Finding a suitable density among crystals of space group C2

Using MACE-MPA-0 in MACE 0.3.16, we calculate the density of 15 crystals of space group C2 one at a time until one reaches 8.079 g/cm³, within 0.200 g/cm³.

The known mean atomic mass of each candidate is shown below.

| candidate | mean atomic mass (u) |
|---|---|
| ZrHfTi4N6 | 45.44 |
| Si2CO6 | 18.24 |
| ZnGe2SnO7 | 40.12 |
| TiVSi2Ge2 | 50.04 |
| GePb2O6 | 64.78 |
| Si3Ge5Sn2C10 | 40.25 |
| TiTa2Si4Ge2 | 74.15 |
| AlAgAs2P2 | 57.77 |
| Zr2GeO6 | 39.01 |
| Ta3SiGe5 | 103.79 |
| HfZnSi2O7 | 37.46 |
| LaYSi2O7 | 36.00 |
| FeCuP2O7 | 26.67 |
| Al8Cu3Ir | 49.89 |
| WSi3O8 | 33.01 |

The choice of candidates is guided by earlier results for crystals of space group C2, in which a higher mean atomic mass usually came with a higher density.

Starting with Si3Ge5Sn2C10, we obtain a density of 5.343 g/cm³. This is too low, so a crystal with a higher mean atomic mass is chosen next: TiTa2Si4Ge2, with a mean atomic mass of 74.15 u. It gives 8.293 g/cm³. A linear estimate from the last two results suggests a mean atomic mass near 71.69 u. The closest remaining candidate is GePb2O6, with 64.78 u, which yields 7.790 g/cm³. After three runs, the search closes without finding the crystal it was looking for. Judging from the results and the guiding rule, that crystal should have a mean atomic mass somewhere between 64.78 u and 74.15 u, yet no remaining candidate lies in this interval. The nearest value obtained was 8.293 g/cm³, for TiTa2Si4Ge2.